**Finding a suitable density among crystals of two elements**

The task is to find, among 10 crystals of two elements, a crystal whose density is 3.5 g/cm³, to within 0.2 g/cm³. Each candidate is calculated in turn with PBE in the unnamed plane-wave code.

The mean atomic mass is already known for every candidate and is listed in the table below.

\begin{tabular}{lrr}
\hline
candidate & structure & mean atomic mass (u) \\
\hline
SrCr & CsCl type & 69.8 \\
CsCd2 & cubic Laves & 119.2 \\
TlSe2 & R3m & 120.8 \\
K3Os & P6\_3/mmc & 76.9 \\
Li3H2 & R-3m & 4.6 \\
Si5P & Cmmm & 28.6 \\
As2Se & I4\_1/amd & 76.3 \\
ScTa & Cmcm & 113.0 \\
Re2Sb & P6/mmm & 164.7 \\
GaH2 & P6/mmm & 23.9 \\
\hline
\end{tabular}

For crystals of two elements, a higher mean atomic mass has mostly gone together with a higher density in earlier results. We use this to decide which candidate to try.

1. First we calculate TlSe2 and obtain 7.6 g/cm³.
2. Too high. SrCr, with a lower mean atomic mass of 69.8 u, comes next. It yields 3.5 g/cm³.

This crystal therefore meets the target, and the search stops after two runs.